# Among crystals that contain titanium, a crystal with the wanted density of states near the Fermi level

The question for this entry: which of 13 crystals that contain titanium has a density of states near the Fermi level of 0.256 states/eV per atom, within 0.030 states/eV per atom? We calculate the density of states near the Fermi level with PBEsol in VASP 6.6.1, one candidate at a time.

Earlier calculations give the mean nearest-neighbour distance for each candidate, as listed below.

| candidate | mean nearest-neighbour distance (Å) |
|---|---|
| Ti2S (CdI2 type) | 2.380 |
| Ti2VC2N (P-3m1) | 2.094 |
| TiBeSi (P6_3/mmc) | 2.292 |
| TiTaCoRu (P4mm) | 2.606 |
| Ti3CrC2N2 (Cmmm) | 2.087 |
| Hf3TiN4 (Pm-3m) | 2.218 |
| Hf2TiTaN4 (Cmmm) | 2.191 |
| Ti3Ru2 (I4/mmm) | 2.624 |
| Ti5C2N3 (C2/m) | 2.106 |
| Ti3PdSi4 (Pm) | 2.460 |
| HfTiIr4 (F-43m) | 2.714 |
| Ti4Au3Ir (P4/mmm) | 2.721 |
| ZrTi3Si2Ge2 (Pm) | 2.527 |

Among crystals that contain titanium, a larger mean nearest-neighbour distance mostly goes with a higher density of states near the Fermi level, according to earlier results. This tells us where to look first.

1. The first candidate is Ti4Au3Ir. Its density of states near the Fermi level comes out as 1.415 states/eV per atom.
2. That is too high, so next we take a crystal with a smaller mean nearest-neighbour distance: Ti3CrC2N2, whose mean nearest-neighbour distance is 2.087 Å. It gives 0.247 states/eV per atom.

That meets the target of 0.256 states/eV per atom within the tolerance, and the search stops here.